Tuning the maximum zone-centre phonon frequency without LO shift of NiTe (NiAs type) by biaxial strain in the (0001) plane

The question is at which biaxial strain in the (0001) plane the maximum zone-centre phonon frequency without LO shift of NiTe (NiAs type) reaches 211 cm⁻¹, within 1 cm⁻¹. Calculations with SevenNet-l3i5 in SevenNet answer it. Only the settings -1.5, -1, -0.5 and 0 % are available for runs.

A first calculation at -0.5 % yields 223 cm⁻¹. This is too high. One run does not show which way to go. A second run at 0 % gives 228 cm⁻¹. By a linear estimate, the target lies near -1.70 %. The next run uses -1.5 %, which is nearest. It gives 211 cm⁻¹. This value counts as a match for the target of 211 cm⁻¹. The search ends here.